# How a crystal with a target work function is picked out from films with (101) faces

Here it is shown how one of 11 films with (101) faces can be found with a work function within 0.1 eV of 4.9 eV. Each calculation is made with r2SCAN in VASP and covers a single candidate. The table below gives the mean nearest-neighbour distance for each candidate, as obtained in earlier calculations.

| candidate | crystal structure | film | mean nearest-neighbour distance (Å) |
|---|---|---|---|
| TiNiSi4(101) | P4/mmm | 6.3 Å | 2.3532 |
| LaNi2As2(101) | I4/mmm | 7.6 Å | 2.4352 |
| TiSb2(101) | I4/mcm | 8.7 Å | 2.7923 |
| Ni2B(101) | I4/mcm | 4.8 Å | 2.0324 |
| Zr2Rh(101) | I4/mcm | 10.5 Å | 2.6817 |
| CuO(101) | P4_2/mmc | 15.1 Å | 1.8963 |
| Zr2Fe(101) | I4/mcm | 10.4 Å | 2.5564 |
| Zr2Ir(101) | I4/mcm | 10.6 Å | 2.6911 |
| KNi2Se2(101) | I4/mmm | 3.7 Å | 2.4640 |
| BaRh2As2(101) | I4/mmm | 11.5 Å | 2.5796 |
| RhPb2(101) | I4/mcm | 8.8 Å | 2.7794 |

The choice of candidates can be guided by earlier results for films with (101) faces. In those, the work function was mostly smaller when the mean nearest-neighbour distance was larger.

1. To begin with, the work function of CuO(101) is calculated. It is 5.5 eV.
2. This result is too high, so a crystal with a larger mean nearest-neighbour distance is chosen next: Ni2B(101), whose mean nearest-neighbour distance is 2.0324 Å. It gives 5.0 eV.

This crystal is therefore the one that was looked for, and the search is complete.